The goal is to find the biaxial strain in the (001) plane that brings the effective hole mass of Ge3SnSe2S2 (Pm) to 0.54 mₑ, with a tolerance of 0.02 mₑ. Each run is a GLLB-SC calculation in GPAW 26.7.0. Before these calculations, all structures were relaxed with rev-vdW-DF2. The settings you can choose from are -1.5, 0, +1.5 and +3 %, and nothing in between can be run.

Our first run is at 0 %. The result is 0.43 mₑ.

We are below the target. To find out which direction helps, we run at +1.5 % as well, which gives 0.55 mₑ. This lies within the tolerance of the target, so no further runs are needed.